Which biaxial strain in the (001) plane gives NaBr (rock salt) a minimum direct gap of 3.96 eV, within 0.01 eV? Runs with PW91 in VASP settle this. Calculations can only be run at the following settings: 0, +1.5, +3 and +4.5 %.

A first calculation at 0 % yields 4.10 eV. The first run, at the outermost setting, gave a value that is too high. With that, the search can only move in one direction. Next comes +3 %, with a result of 3.97 eV. This is within the tolerance of the target, so the search ends here.